For Al2In3As5 (Cm), the aim was to find the biaxial strain in the (001) plane at which the mean nearest-neighbour distance reaches 2.5339 Å, to within 0.0010 Å. The calculations were made with r2SCAN in VASP 6.6.1. Runs are possible only at the following settings: -1.5, -0.75, 0, +0.75 and +1.5 %.

A first run at -1.5 % gave a value of 2.5140 Å. It is known that stretching a crystal usually moves its atoms apart. As the value was too low, the next run used 0 %, and the result was 2.5279 Å. A linear estimate from the last two runs places the target at about +0.65 %. I ran the nearest available setting, +0.75 %, and obtained 2.5339 Å. As this is within the tolerance, no further runs were needed. The search took three runs in total.

Below is a table of all the runs mentioned, kept in their original order.

<table>
<tr><th>strain (%)</th><th>mean nearest-neighbour distance (Å)</th></tr>
<tr><td>-1.5</td><td>2.5140</td></tr>
<tr><td>0</td><td>2.5279</td></tr>
<tr><td>0.75</td><td>2.5339</td></tr>
</table>